Out of 8 crystals that contain boron, we want the one with an elastic constant C11 of 736.45 GPa, within 7.00 GPa. Candidates are calculated in turn with PET-OMat-S, using UPET 0.3.1. Earlier calculations provide the mean nearest-neighbour distance for every candidate, listed in the following table.

```json
[
  {"candidate": "In5B2As3P4", "structure": "R3m", "mean nearest-neighbour distance (Å)": 2.38},
  {"candidate": "B6PN5", "structure": "R3", "mean nearest-neighbour distance (Å)": 1.62},
  {"candidate": "B3SbAsP", "structure": "P3m1", "mean nearest-neighbour distance (Å)": 2.06},
  {"candidate": "InBP2", "structure": "P3m1", "mean nearest-neighbour distance (Å)": 2.13},
  {"candidate": "GaB5As3P3", "structure": "P3m1", "mean nearest-neighbour distance (Å)": 2.05},
  {"candidate": "LiPt3B", "structure": "P6/mmm", "mean nearest-neighbour distance (Å)": 2.27},
  {"candidate": "LaYB8C4", "structure": "I4/mmm", "mean nearest-neighbour distance (Å)": 1.77},
  {"candidate": "VGe2B", "structure": "R3m", "mean nearest-neighbour distance (Å)": 2.29}
]
```

For crystals that contain boron, earlier results point to a pattern: when the mean nearest-neighbour distance is larger, the elastic constant C11 is mostly lower. We choose candidates with that in mind.

First up is LaYB8C4, which gives 288.31 GPa.

Since that is too low, we choose B6PN5, with a smaller mean nearest-neighbour distance of 1.62 Å, and obtain 737.45 GPa.

That matches the target 736.45 GPa within the tolerance, so this is the crystal we wanted.